## Searching crystals that contain oxygen for a given mean nearest-neighbour distance

Target: a mean nearest-neighbour distance of 2.019 Å, within 0.020 Å. Candidates: 16 crystals that contain oxygen. Each is calculated in turn with MACE-MPA-0, using MACE.

The table lists the known mean atomic mass of each candidate.

```
candidate            mean atomic mass (u)
RbLaPb2O6 (P4/mmm)                  73.48
BaTi2SnO6 (P4/mmm)                  44.78
CaZrMoO6 (P312)                     35.92
ScSn2BiO6 (P4/mmm)                  58.73
Cs2NaLiSiO4 (P1)                    43.09
HfSnO4 (P2/c)                       60.20
Na2NiO2 (Immm)                      27.33
Zn5GeO6 (P3m1)                      41.29
NbRuO4 (Pmn2_1)                     43.00
LaB3O6 (C2)                         26.73
CaZrSO2 (P4/mmm)                    39.07
Cu4SiGeO8 (P3m1)                    34.49
ScAl2GaO6 (R3)                      26.46
Cu2O (antifluorite)                 47.70
MgBi2O6 (P-42_1m)                   59.81
TcO2 (P4_2/mnm)                     43.00
```

Earlier results for crystals that contain oxygen show that those with a higher mean atomic mass mostly have a larger mean nearest-neighbour distance. This guides the choice.

Starting with ScAl2GaO6, the calculation gives 1.914 Å.

The value falls short of the target, so the choice moves to a higher mean atomic mass. Cu4SiGeO8 (34.49 u) gives 1.826 Å.

Here the rule of thumb fails: Cu4SiGeO8 moved the result away from the target. Mean atomic mass is not the whole story. The search goes on. Since the value is too low, the next candidate has a higher mean atomic mass: Cu2O, with 47.70 u. Result: 2.241 Å.

The last two results give a linear estimate of about 40.63 u for the mean atomic mass. Among the rest, Zn5GeO6 (41.29 u) is nearest. It gives 2.007 Å.

This is the crystal sought, and the search stops here after four runs.